## Screening crystals with the half-Heusler structure that contain nitrogen for a target density

The question is which of 9 crystals with the half-Heusler structure that contain nitrogen reaches a density of 8.0 g/cm³, within 0.2 g/cm³. Each candidate is calculated in turn, with PBEsol in Quantum ESPRESSO. For every candidate, the mean atomic mass is known in advance. It is listed below.

| candidate | mean atomic mass (u) |
|---|---|
| HfNF | 70.50 |
| MgAuN | 78.43 |
| LiCdN | 44.45 |
| MgAgN | 48.73 |
| NaZnN | 34.13 |
| MgCuN | 33.95 |
| TiNF | 26.96 |
| ZnAgN | 62.42 |
| LiMgN | 15.08 |

The choice uses a trend seen before in crystals with the half-Heusler structure that contain nitrogen. Crystals of this kind with a higher mean atomic mass mostly have a higher density.

Start with MgAgN. The run gives 6.0 g/cm³. The result is too low. Next is a crystal with a higher mean atomic mass: ZnAgN, with 62.42 u. It gives 7.9 g/cm³. The result is within the tolerance. This crystal is the answer. The search took two runs.